# On the choice of biaxial strain in the (111) plane that gives AlSb (zinc blende) a desired minimum direct gap

We ask what biaxial strain in the (111) plane brings the minimum direct gap of AlSb (zinc blende) to 1.792 eV, allowing a deviation of 0.030 eV. The answer is sought through calculations with G0W0@PBE in ABINIT. The geometries on which these values rest were obtained earlier by relaxation with PBEsol. At our disposal are runs at the settings 0, +1, +2 and +3 % and at no others, and it is within this set that the answer has to be found.

The first run, at 0 %, gives 2.228 eV. The search began at an end of the available settings, where the result proved too high. With every remaining option on the opposite side, the natural next step was +2 %, and it produced 1.784 eV. The value is within the tolerance, so the search stops at this point. The setting that gives exactly 1.792 eV lies, by interpolation between the runs, at about +1.96 %.